At which strain along [001] under uniaxial stress does Al3Fe5 (Cmmm) reach a volume per atom of 11.05 Å³, within 0.01 Å³? We settle this with PBEsol calculations done in VASP 6.6.1. Only the settings -1.5, -0.75, 0, +0.75 and +1.5 % are available for runs.

The search begins at +1.5 %, with a result of 11.22 Å³. Our current value was too high. Physics helps here: stretching a crystal usually gives it more volume. That fixes the side of the next setting, 0 %, and the run there gave 11.13 Å³. Taking a straight line through the last two runs, we expect the target near -1.33 %. The run at -1.5 %, the nearest setting available, gives 11.05 Å³. This lies close enough to the target value of 11.05 Å³, so no further runs are needed.